To find where the band gap of SiO2 (Pa-3) equals 4.45 eV within 0.01 eV, we vary the pressure and calculate each setting with PBEsol in the unnamed plane-wave code. We compute this quantity only at 0, 1.5, 3 and 6 GPa.

Starting at 0 GPa, we obtain a value of 4.38 eV. The search starts at one end of the range, where the value turns out too low. The remaining settings all lie on one side, and the run with 1.5 GPa returns 4.45 eV. This run satisfies the tolerance and completes the search.